Which pressure gives Hg2Pb2SeS3 (P3m1) a mean nearest-neighbour distance of 2.615 Å, to within 0.003 Å? Runs with PBEsol in VASP 6.6.1 settle the question. For this task, you pick your runs from 0, 1.5, 3 and 4.5 GPa and from nothing else.

You start at 4.5 GPa and obtain 2.593 Å.

The current value is too low. From physics we know that pressure usually brings the atoms closer together, so 1.5 GPa is the sensible next choice. It yields 2.637 Å.

A linear estimate from the last two runs points to about 3.0 GPa. You take the closest setting, 3 GPa, and get 2.614 Å.

With this result the search is complete.